Among 11 crystals that contain oxygen, we look for a minimum direct gap of 4.264 eV, within 0.100 eV, and run LDA in Quantum ESPRESSO on one candidate at a time. We take the crystal structures as relaxed with r2SCAN+D3(BJ) and do not relax them again. The following table lists the mean atomic mass, known beforehand for every candidate.

```
candidate	mean atomic mass (u)
ZnSn7O8 (Pmm2)	64.0
MgSn5O6 (Pm)	59.5
NbCl3O (P-42_1m)	43.1
Mg2SO4 (P2/c)	20.7
ScHO2 (R-3m)	19.5
NbCl3O (P4_2/mnm)	43.1
Hg2SO4 (P2/c)	71.0
CdSnO2 (P4mm)	65.8
ZrMo2O8 (C2/m)	37.4
ScHO2 (Cmc2_1)	19.5
HgO (Pnma)	108.3
```

The search draws on earlier results for crystals that contain oxygen, in which the minimum direct gap is mostly smaller where the mean atomic mass is higher.

We begin with Hg2SO4, which gives 2.578 eV.

The value falls short, so we move to ZrMo2O8, with a lower mean atomic mass of 37.4 u. It returns 3.031 eV.

Since the value lies below the target, we choose a lower mean atomic mass and calculate ScHO2 (R-3m) (19.5 u), which gives 4.316 eV.

It is the crystal the search is after, so no further candidate is checked.